**A target transverse speed of sound among crystals of space group P4/mmm**

Target: a transverse speed of sound of 1.97 km/s, within 0.10 km/s, among 10 crystals of space group P4/mmm. Candidates were calculated one by one with PET-MAD-S 1.6 in UPET 0.3.1.

The table lists the known mean atomic mass of every candidate.

| candidate | mean atomic mass (u) |
|---|---|
| CaHgF4 | 52.8 |
| CsSnI2Br | 117.1 |
| Zr2CN | 52.1 |
| La2MgTlAg4 | 117.2 |
| Ga5InN6 | 45.6 |
| CuIr2W | 158.0 |
| NbVC2 | 42.0 |
| CrWO6 | 41.5 |
| CaLiMg2 | 23.9 |
| NbMo5 | 95.4 |

Going by earlier results for crystals of space group P4/mmm, candidates with a higher mean atomic mass should mostly have a lower transverse speed of sound, so the choice is made on that basis.

For CrWO6, the first candidate, the transverse speed of sound is 4.79 km/s. That is too high, so next is a crystal with a higher mean atomic mass: La2MgTlAg4, at 117.2 u. It gives 0.89 km/s. A linear estimate from the last two points suggests a mean atomic mass near 96.2 u. The closest remaining candidate is NbMo5, at 95.4 u, giving 3.02 km/s. From the last two runs, a linear estimate points to a mean atomic mass of about 106.1 u. CsSnI2Br, with 117.1 u, is closest among the rest and yields 1.41 km/s. No crystal was found. On the evidence gathered and the rule steering the search, the mean atomic mass ought to lie between 95.4 u and 117.1 u, and no untried candidate has a mean atomic mass in that range. The best result was CsSnI2Br's, at 1.41 km/s.